## Target density for ZrHfS4 (P2/m): scan of share of Hf replaced by Sn

Which share of Hf replaced by Sn gives ZrHfS4 (P2/m) a density of 4.948 g/cm³ within 0.050 g/cm³? Runs with PBE+D3(BJ) in VASP 6.6.1 answer this. Calculations can be run at 0, 25, 50, 75 and 100 % and at no other settings.

First run at 100 % gives 4.189 g/cm³. Since the first run, at an extreme setting, fell short, the remaining candidates all lie on one side. 75 % gives 4.391 g/cm³. A straight line through the last two runs reaches the target at about 6 %. The nearest available setting, 0 %, gives 5.087 g/cm³. By a straight line through the last two runs, the target lies at about 15 %. Run at 25 %, the nearest available: 4.848 g/cm³. Search ended without a match. Results for the adjacent settings 0 % and 25 % enclose 4.948 g/cm³ but are outside tolerance. 25 % comes closest with 4.848 g/cm³, and a straight line between the two crosses the target near 15 %.